The task is to find the biaxial strain in the (001) plane at which ZnTe (zinc blende) has a band gap of 2.412 eV, within 0.010 eV, using PBE0 in PySCF. All structures come from an earlier relaxation with PBE. Calculations are available only at the following settings: -1.2, 0, +1.2 and +2.4 %.

A first run is made at −1.2 %. It gives 2.566 eV.

A value that is too high at an extreme setting leaves one direction open. The search moves to +1.2 %, which gives 2.413 eV. This is within the tolerance, which ends the search after two runs.